The pressure at which AlGaO3 (Cm) reaches a given mean nearest-neighbour distance

The question here is what pressure brings the mean nearest-neighbour distance of AlGaO3 (Cm) to 1.837 Å, within 0.001 Å. Runs with MACE-MPA-0 in MACE are used to find it. The settings covered by the runs are 0, 1.5, 3 and 6 GPa. No other settings can be checked with this data.

The search starts at 0 GPa, where the result is 1.841 Å.

Because pressure usually brings the atoms closer together, a value that is too high tells us which side to search next. The next setting is 1.5 GPa, with a result of 1.837 Å.

The run at 1.5 GPa gives 1.837 Å, which meets the target of 1.837 Å. In all, two runs were made.